Which of the 17 crystals of space group P2/m reaches a density of 4.200 g/cm³, within 0.400 g/cm³? The candidates are calculated in turn with PBEsol, using GPAW.

The following table gives the known mean atomic mass of every candidate.

```
candidate     mean atomic mass (u)
Pb6SeS5                     123.54
WGe4SnO8                     51.50
FeCo2Pd                      70.03
CuAgRu2                      93.39
ZrTa7C8                      90.87
Ge2Sn4Te3Se3                103.32
Al5Ag                        40.46
Mg4TiSnO8                    27.98
HfCrMo2                     105.60
W3Mo                        161.87
TaNbSb4                     126.82
TiTa2NbN4                    69.84
NbWMo2                      117.16
ZrTiSi2                      48.82
TiNb7N8                      50.64
TaNb3Se8                     90.95
SrZn2N2                      49.28
```

The choice is guided by earlier results for crystals of space group P2/m, which show that those with a higher mean atomic mass mostly have a higher density.

For FeCo2Pd, taken first, the result is 9.757 g/cm³. Too high. We move to a lower mean atomic mass and take Mg4TiSnO8, whose mean atomic mass is 27.98 u. The result is 4.355 g/cm³. With this value the target of 4.200 g/cm³ is met within the tolerance, and this crystal is taken as the one sought.